# Selecting from crystals that contain iron by maximum zone-centre phonon frequency without LO shift

We search among 13 crystals that contain iron for one with a maximum zone-centre phonon frequency without LO shift of 269.5 cm⁻¹ within 7.0 cm⁻¹, computing one candidate at a time with EAM in LAMMPS.

The table below lists the volume per atom of each candidate from earlier calculations.

```
candidate    structure  volume per atom (Å³)
FeAg            P4/mmm                 14.98
Fe8Ni3Pt         P-3m1                 11.67
FePd4             R-3m                 14.17
Fe3Co2Ni7         Pmmm                 11.13
Fe4Ni             Fmmm                 11.46
Fe7Co4Ni3           Pm                 11.37
Fe5Co2Ni3         P2/m                 11.36
Fe2Co2Ni3Pt       P4mm                 11.40
Fe3Co2            C2/m                 11.42
Fe9Pd2Pt          Cmmm                 12.43
Fe7NiPt8          Cmmm                 12.81
Fe8W3Mo           P3m1                 12.87
Fe3Pd2Pt        P4/mmm                 13.16
```

Among crystals that contain iron, a larger volume per atom has mostly gone together with a lower maximum zone-centre phonon frequency without LO shift in earlier results, and the search makes use of this.

For Fe8W3Mo, the first candidate, we obtain a maximum zone-centre phonon frequency without LO shift of 442.4 cm⁻¹.

The result lies above the target. We move to a larger volume per atom and choose FePd4 (14.17 Å³), which yields 236.7 cm⁻¹.

Too low. Next comes Fe3Pd2Pt, with a smaller volume per atom of 13.16 Å³. We obtain 241.5 cm⁻¹.

After three runs, we stop the search. Judging from the results and the rule that guides the search, the wanted crystal has a volume per atom between 12.87 Å³ and 13.16 Å³. No remaining candidate has a volume per atom in this interval. Of the computed crystals, Fe3Pd2Pt comes closest, with 241.5 cm⁻¹.